# Searching crystals with the zinc-blende structure for a given band gap

We have 11 crystals with the zinc-blende structure and want the one whose band gap is 1.62 eV, give or take 0.07 eV. Using PW91 in FLEUR, we compute the band gap candidate by candidate. Before these calculations, the crystal structures were relaxed with a different method, PBE. The table below gives the mean atomic mass of each candidate, which is known beforehand.

\begin{tabular}{lr}
\hline
candidate & mean atomic mass (u) \\
\hline
GeSn & 95.7 \\
InP & 72.9 \\
InAs & 94.9 \\
AlP & 29.0 \\
MgSe & 51.6 \\
InSb & 118.3 \\
ZnSe & 72.2 \\
CdSb & 117.1 \\
ZnTe & 96.5 \\
GaP & 50.3 \\
AlAs & 51.0 \\
\hline
\end{tabular}

Among crystals with the zinc-blende structure, a higher mean atomic mass mostly goes with a smaller band gap, according to earlier results. That helps us pick the next candidate.

Our first calculation, for GaP, gives 1.54 eV. Too low, so we move to a lower mean atomic mass and try AlP (29.0 u), which gives 1.64 eV. That is within the tolerance, so the search is over.